What we want is the thickness of a film with (100) faces at which LaHS (P4/nmm) has an ionisation energy of 3.865 eV, give or take 0.050 eV. To find it, we run r2SCAN calculations in the unnamed code. Our options for the calculation are 4.1, 8.1, 12.2 and 16.3 Å. Any answer has to be one of these.

Starting with 8.1 Å, the result is 4.341 eV.

Higher than we want. A single run can't show the direction, so we take 12.2 Å next and get 4.006 eV.

The last step helped, but only partly, so we push on to 16.3 Å and get 3.873 eV.

That is within the tolerance, so we stop.

Putting it all together, this table has each run in sequence, first to last.

| thickness (Å) | ionisation energy (eV) |
|---|---|
| 8.1 | 4.341 |
| 12.2 | 4.006 |
| 16.3 | 3.873 |